At what biaxial strain in the (0001) plane does Si3Ge (R3m) have a band gap of 0.18 eV, within 0.02 eV? Calculations with PBE in VASP 6.6.1 answer this. Runs exist for 0, +1.5, +3 and +4.5 % only.

Starting at 0 % yields 0.56 eV. Too high a value at the very first setting, which lies at one end of the range, leaves settings on one side only. Of these, +3 % is tried next and gives 0.41 eV. Moving further in the same direction, to +4.5 %, gives 0.18 eV. That result meets the target of 0.18 eV within the tolerance, so no further runs are needed.